**Finding the biaxial strain in the (11-20) plane that gives a target volume per atom for In2O3 (P3_121)**

Target: volume per atom of In2O3 (P3_121) equal to 12.147 Å³ within 0.010 Å³, varying biaxial strain in the (11-20) plane. Method r2SCAN, code VASP 6.6.1. The setting can only take the values -1, -0.5, 0, +0.5 and +1 %.

I began at 0 % and got 12.280 Å³. The last value is too high, and stretching a crystal usually gives it more volume. The next setting is therefore -0.5 %, with a result of 12.214 Å³. From a linear estimate the target lies at about -1.01 %, so next is -1 %, the closest available. It gives 12.147 Å³. That is close enough to 12.147 Å³ to be within the tolerance, so no further runs are needed.